The question: which of 15 crystals that contain niobium has a formation energy of -0.81 eV/atom, within 0.10 eV/atom? The formation energy is calculated with WC in SIESTA, one candidate at a time.

Previous calculations already give one property for each candidate. That property is the mean nearest-neighbour distance. The table shows it.

| candidate | structure | mean nearest-neighbour distance (Å) |
|---|---|---|
| ScNbB4 | P6/mmm | 2.0132 |
| Zr3Nb5Si8 | Pm | 2.5355 |
| NbVC2 | R-3m | 2.1322 |
| Ca2NbSnO6 | I4/m | 2.0995 |
| LiNb2AgO6 | R3 | 1.9757 |
| TiNb5N6 | Cmmm | 2.1617 |
| HfNbN2 | P-6m2 | 2.2196 |
| NbMnAlCo | F-43m | 2.5564 |
| Sr2ScNbO6 | Amm2 | 2.1055 |
| TaNbBi2 | Cm | 2.8713 |
| Ba2TiNbO6 | Fm-3m | 2.1788 |
| HfNb3O8 | C222 | 2.0149 |
| Nb4GeC3 | P-43m | 2.1540 |
| SrHfNbPbO6 | F-43m | 2.1928 |
| Ta3Nb | Cmmm | 2.8420 |

We know something from earlier results. In crystals that contain niobium, the formation energy is mostly higher when the mean nearest-neighbour distance is larger. The search uses this.

We start with NbMnAlCo. The result is -0.34 eV/atom.

Too high. The next choice is Zr3Nb5Si8, whose mean nearest-neighbour distance is smaller, at 2.5355 Å. Its result is -0.76 eV/atom.

This is the crystal we wanted. No further candidates are needed.